The task was to find, among 11 films that contain aluminium, one whose ionisation energy was 6.521 eV within 0.100 eV. Candidates were calculated one at a time with revPBE in SIESTA. Structural relaxation had been done separately, with PBE. Values of band gap for all candidates were already available from earlier calculations:

| candidate | crystal structure | film | band gap (eV) |
|---|---|---|---|
| LiAlO2(11-20) | R-3m | 5.7 Å | 3.631 |
| AlGaIn2Sb4(11-20) | R3m | 6.8 Å | 0.286 |
| Al3GaPN3(11-20) | P3m1 | 5.0 Å | 1.250 |
| BaAl2Si2(010) | Pnma | 8.5 Å | 0.470 |
| AlGaO3(100) | C2/m | 5.2 Å | 2.278 |
| ScAlMgO4(11-20) | R3m | 8.2 Å | 3.833 |
| Al4SbAsP2(11-20) | R3m | 10.1 Å | 0.465 |
| Sc2AlN3(001) | Immm | 13.9 Å | 0.722 |
| Al2O3(0001) | R-3c | 8.8 Å | 4.832 |
| Al4GaAs2P3(100) | Imm2 | 5.9 Å | 0.406 |
| AlGa2Sb2As(11-20) | P3m1 | 8.6 Å | 0.942 |

For films that contain aluminium, a larger band gap had mostly come with a higher ionisation energy in earlier results, so the search followed that trend. We started with AlGaIn2Sb4(11-20), which gave 4.501 eV. This was too low, so the next candidate had a larger band gap: LiAlO2(11-20), at 3.631 eV. It gave 5.857 eV. The result was below the target, so Al2O3(0001) came next, at a larger band gap of 4.832 eV. It gave 6.507 eV. This was the crystal the search had been looking for, found after three runs.